**A search among crystals that contain phosphorus for a crystal with a given transverse speed of sound**

Aim of this experiment: find, among 12 crystals that contain phosphorus, one with a transverse speed of sound of 2.50 km/s (tolerance 0.10 km/s). Method: GFN1-xTB in tblite 0.8.0, one candidate after the other. Earlier calculations already give the mean nearest-neighbour distance for every candidate. These values are collected in the following table.

| candidate | mean nearest-neighbour distance (Å) |
|---|---|
| In5As2P3 (I-4m2) | 2.5919 |
| Al2Ga2InAsP4 (Cm) | 2.4009 |
| Al2Ga2InAs2P3 (Cm) | 2.4035 |
| B2PN (R3m) | 1.6977 |
| Al2Ga4As3P3 (C2) | 2.4204 |
| In3As2P (Pmm2) | 2.6010 |
| Al3Ga3AsP5 (Pmm2) | 2.4053 |
| Al5SbP4 (I-4) | 2.3948 |
| Al4AsP3 (Amm2) | 2.3924 |
| Al3AsP2 (I-4m2) | 2.3928 |
| Al2Ga2SbAs2P (P2) | 2.4316 |
| B4SbAsP2 (Pmm2) | 2.0250 |

Among crystals that contain phosphorus, a larger mean nearest-neighbour distance mostly goes with a lower transverse speed of sound, as earlier results show. We use this to choose which candidate to calculate. Run 1: B2PN, which gives 7.44 km/s. Since we are above the target, we move to a larger mean nearest-neighbour distance. Al2Ga2SbAs2P, at 2.4316 Å, gives 2.47 km/s. This crystal is therefore the one we were looking for, and the search ends after two runs.